**Finding the pressure that gives Mg3Sb2 (P-3m1) a chosen volume per atom**

Problem: find the pressure for which the calculated volume per atom of Mg3Sb2 (P-3m1) lies within 0.40 Å³ of 24.21 Å³. Method: r2SCAN, in the unnamed code. Only the following settings are available for runs: -2, -1, 0, 1.8, 4.2, 7.5, 9, 30, 45 and 60 GPa.

Starting at 45 GPa, we find 17.25 Å³. At this stage the value is too low. Physics helps with the next step: pressure lowers the volume per atom. We therefore choose 9 GPa, which gives 22.65 Å³. A straight line through the last two runs reaches the target at about −1.4 GPa. The nearest available setting is −1 GPa, which gives 26.79 Å³. If the value changes linearly, the target lies at about 5.2 GPa. So we take 4.2 GPa, the nearest setting, and find 24.22 Å³. This result is close enough to the target of 24.21 Å³, and we stop here after four runs.

For reference, all runs are collected in the following table in the order they were made.

```
pressure (GPa)	volume per atom (Å³)
45	17.25
9	22.65
-1	26.79
4.2	24.22
```